# Tuning the volume per atom of MgTiO3 (R-3) by pressure

The question is at which pressure the volume per atom of MgTiO3 (R-3) reaches 10.112 Å³, to within 0.020 Å³. We answer it by calculation with PBE in GPAW 26.7.0. We should keep in mind that runs can only be made at the following settings: 0, 2.5, 5 and 7.5 GPa.

At 0 GPa, the starting point, the result is 10.536 Å³. The value so far is too high. Since pressure lowers the volume per atom, the next setting should lie on the side this indicates, and so we take 5 GPa, which gives 10.234 Å³.

If we draw a straight line through the last two points, it meets the target near 7.0 GPa. We take 7.5 GPa, the closest setting we have, and obtain 10.099 Å³. This is within the tolerance, and the search is complete after three runs.